## Among crystals with the half-Heusler structure that contain antimony, one crystal with the wanted maximum zone-centre phonon frequency without LO shift

Among 12 crystals with the half-Heusler structure that contain antimony, a crystal is sought whose maximum zone-centre phonon frequency without LO shift is 274 cm⁻¹, within 5 cm⁻¹. Each candidate is calculated in turn with PBEsol, using VASP. For each candidate, previous calculations provide the mean nearest-neighbour distance, as shown below.

```
candidate  mean nearest-neighbour distance (Å)
ScPtSb                                    2.73
HoNiSb                                    2.71
LuNiSb                                    2.68
NbFeSb                                    2.55
HfRhSb                                    2.69
HfIrSb                                    2.71
HoPtSb                                    2.83
ScZnSb                                    2.77
TiRhSb                                    2.63
TaFeSb                                    2.55
MnAuSb                                    2.75
VFeSb                                     2.48
```

For crystals with the half-Heusler structure that contain antimony, previous results indicate that the maximum zone-centre phonon frequency without LO shift is mostly lower where the mean nearest-neighbour distance is larger. Candidates are chosen accordingly.

1. The search begins with MnAuSb. Its maximum zone-centre phonon frequency without LO shift is calculated as 148 cm⁻¹.
2. Since the result is too low, VFeSb is chosen next for its smaller mean nearest-neighbour distance of 2.48 Å. The result is 283 cm⁻¹.
3. The result exceeds the target, so the search turns to a larger mean nearest-neighbour distance. With NbFeSb, whose mean nearest-neighbour distance is 2.55 Å, the value is 271 cm⁻¹.

This crystal fulfils the requirement. No further candidates are examined.